At what strain along [0001] under uniaxial stress does the band gap of SiGe (P-3m1) come to 0.40 eV within 0.01 eV? I determined this with rSCAN calculations in VASP. The available runs cover 0, +1.2, +2.4 and +3.6 % and nothing in between.

My first calculation is at +3.6 %. It gives 0.24 eV. My first run used a setting at one end of the available range, and the value came out too low. That left only the settings on one side. I ran +2.4 % next, and it gave 0.30 eV.

By a linear estimate from the last two runs, the target lies near +0.4 %. I run the closest available setting, 0 %, and get 0.40 eV. That is close enough, so no further runs were needed.